The task is to find, among 10 crystals of three elements, one whose effective hole mass is 0.70 mₑ to within 0.06 mₑ. Each candidate is calculated in turn with rSCAN in VASP 6.6.1. Earlier calculations provide the band gap for all candidates, listed here.

| candidate | structure | band gap (eV) |
|---|---|---|
| Si2SnO6 | C222 | 4.02 |
| LiTlCl3 | Fm-3m | 1.08 |
| YAlN2 | P4/mmm | 0.93 |
| ZrTiO4 | R-3m | 2.10 |
| Hf3Si5C8 | P-4 | 0.80 |
| CaPbP2 | I-42d | 1.06 |
| YSc2N3 | P-3m1 | 0.35 |
| LaScO3 | P3m1 | 3.95 |
| Zr3Si5C8 | P-4 | 0.67 |
| ScAlN2 | R-3m | 1.13 |

Earlier results for crystals of three elements suggest a trend: a larger band gap usually comes with a larger effective hole mass. The choice of candidates follows this trend. For YSc2N3, our first candidate, the calculation gives 0.36 mₑ. The result is below the target, so the next candidate should have a larger band gap. We take LiTlCl3, whose band gap is 1.08 eV, and get 0.60 mₑ. The linear estimate gives a band gap of about 1.38 eV. The nearest candidate left is ScAlN2, whose band gap is 1.13 eV, and its result is 0.49 mₑ. This is a reminder that band gap is only a guide. The result for ScAlN2 went the wrong way, and the search goes on. We fell short, so next comes ZrTiO4, whose band gap of 2.10 eV is larger. Its result is 0.73 mₑ. This crystal is the one we were looking for, since its result lies within the tolerance of the target.